A target longitudinal speed of sound among crystals of three elements

The aim of this search is to find which of 11 crystals of three elements has a longitudinal speed of sound of 6.06 km/s, within 0.07 km/s. The longitudinal speed of sound is calculated with HSE06 in the unnamed code for one candidate at a time. The volume per atom of each candidate, known from earlier calculations, is listed in the table below.

| candidate | structure | volume per atom (Å³) |
|---|---|---|
| FeCo2Ge | Heusler | 11.7 |
| TiTaW2 | Heusler | 16.3 |
| Al4Ni3Rh | P4/mmm | 12.1 |
| InNi2Au | P4/mmm | 14.4 |
| AlCu2Mo | P4/mmm | 13.2 |
| Mg6TeSe5 | C2/m | 21.4 |
| Al3InSe4 | Pm-3m | 21.4 |
| HfV3Co4 | Im-3m | 13.4 |
| TiAlCu2 | P4/mmm | 13.8 |
| HfTi2N | Cmmm | 14.8 |
| Al4Ni3Ru | P4/mmm | 12.1 |

The choice was guided by a trend seen in earlier results for crystals of three elements, namely that a larger volume per atom mostly comes with a lower longitudinal speed of sound.

For Al4Ni3Rh, the first candidate, the longitudinal speed of sound is 6.37 km/s.

Since the result lies above the target, the next candidate should have a larger volume per atom. This is HfV3Co4, with 13.4 Å³, and its calculation gives 5.77 km/s.

By a linear estimate from the last two runs, the target lies at a volume per atom of about 12.8 Å³. The calculation for the nearest remaining candidate, AlCu2Mo with 13.2 Å³, gives 6.03 km/s.

The result agrees with the target of 6.06 km/s within the tolerance, and the search among the crystals ends here.